Here the search runs over crystals, not settings: 9 crystals of space group P4/mmm, each calculated in turn with LDA in SIESTA, until one has a mean nearest-neighbour distance of 2.1061 Å within 0.0300 Å.

This table lists the known mean atomic mass of each candidate.

\begin{tabular}{lr}
\hline
candidate & mean atomic mass (u) \\
\hline
ZrZn4As2P2 & 62.7 \\
ZrZn4Sb2P2 & 73.1 \\
InAu6Sn & 176.9 \\
ZrZn4Bi2P2 & 92.5 \\
HfTaSi2 & 103.9 \\
Sr2HfSnO6 & 56.8 \\
HfAl2PbO6 & 53.6 \\
AuPt & 196.0 \\
SrFeCO2 & 37.5 \\
\hline
\end{tabular}

Earlier results show a rule for crystals of space group P4/mmm: if the mean atomic mass is higher, the mean nearest-neighbour distance is mostly larger too. The choice follows this rule. The first candidate is HfTaSi2, with a mean nearest-neighbour distance of 2.5722 Å. This lies above the target. A crystal with a lower mean atomic mass comes next, namely HfAl2PbO6 (53.6 u), and the result is 1.9630 Å. A straight line through the last two results puts the target at a mean atomic mass of about 65.4 u. Of the crystals left, ZrZn4As2P2 (62.7 u) comes nearest, and it gives 2.4305 Å. Since the value is too high, the next candidate has a lower mean atomic mass: Sr2HfSnO6 with 56.8 u, giving 2.1894 Å. The search ends here without a match. From the results so far and the search rule, the crystal we want should have a mean atomic mass between 53.6 u and 56.8 u, but none of the untried candidates falls in that range. The closest result was that of Sr2HfSnO6, at 2.1894 Å.